**Screening crystals of space group Amm2 that contain oxygen by mean nearest-neighbour distance**

Among 13 crystals of space group Amm2 that contain oxygen, one with a mean nearest-neighbour distance of 1.874 Å is sought. The tolerance is 0.020 Å. Candidates are calculated one after the other with PBEsol in GPAW.

The mean atomic mass needs no calculation here. The known values are listed below.

```
candidate     mean atomic mass (u)
Rb2KTa3B2O12                  48.3
IrMoO5                        52.6
K2CuAuO4                      50.3
NbWO5                         51.0
Ba2ZrTiO6                     51.0
NiAgO4                        38.4
Ba3PbO4                       85.4
ZrTi3O8                       30.2
Sr2TiSnO6                     43.8
Hf3TiO8                       59.3
CuAgO4                        39.2
Mg2CrMoO8                     27.0
ScBi3Se2O4                    89.4
```

Earlier results for crystals of space group Amm2 that contain oxygen show a trend. Those with a higher mean atomic mass mostly have a larger mean nearest-neighbour distance. This guides the choice. The rule applies only to crystals of space group Amm2 that contain oxygen.

1. The opening candidate is K2CuAuO4, with a result of 2.067 Å.
2. This lies above the target. The search moves to a lower mean atomic mass. The candidate is ZrTi3O8 (30.2 u), and it gives 1.886 Å.

This crystal is the one sought. The search ends.